### A search for a given density among crystals that contain indium

Using GPAW with PBEsol, candidates from 12 crystals that contain indium are calculated one by one until the density matches 5.3 g/cm³ within 0.2 g/cm³. The mean atomic mass of each candidate is already known and is listed below:

```
candidate           mean atomic mass (u)
InPd (rock salt)                   110.6
InAs (zinc blende)                  94.9
GaInAs2 (P-4m2)                     83.6
InBi (P4/nmm)                      161.9
In3Sb (Cu3Au type)                 116.6
InPd (CsCl type)                   110.6
Ti3In (Fm-3m)                       64.6
GaInN2 (P3m1)                       53.1
InAg3 (Cu3Au type)                 109.6
Nb3In (Pm-3n)                       98.4
Ti3In (Cu3Au type)                  64.6
Cs2InAgCl6 (Fm-3m)                  70.1
```

For crystals that contain indium, the mean atomic mass and the density mostly rise together in earlier results, with a higher mean atomic mass going with a higher density. The choice below follows this.

First, In3Sb is calculated, giving 7.4 g/cm³.

With the value above the target, InAs is chosen for its lower mean atomic mass of 94.9 u. It yields 5.6 g/cm³.

The result is too high, so the search moves to a lower mean atomic mass. For Cs2InAgCl6, with 70.1 u, the value is 4.2 g/cm³.

A straight line through the last two results puts the target at a mean atomic mass of about 89.6 u. Among the candidates left, GaInAs2 comes nearest (83.6 u), and it gives 5.4 g/cm³.

That is close enough to 5.3 g/cm³: GaInAs2 gives 5.4 g/cm³, and four runs were needed.